Calculations with PET-MAD-S 1.6+D3(BJ) in UPET determine the pressure at which the density of CdCl2 (R-3m) comes to 4.112 g/cm³, within 0.030 g/cm³. The available settings are limited to 0, 1.5, 3 and 6 GPa.

The first run, at 1.5 GPa, gives 4.329 g/cm³.
It is known that pressure raises the density. The value so far being too high, 0 GPa was chosen next and gave 4.112 g/cm³.
The target of 4.112 g/cm³ is met within the tolerance, and the search is complete.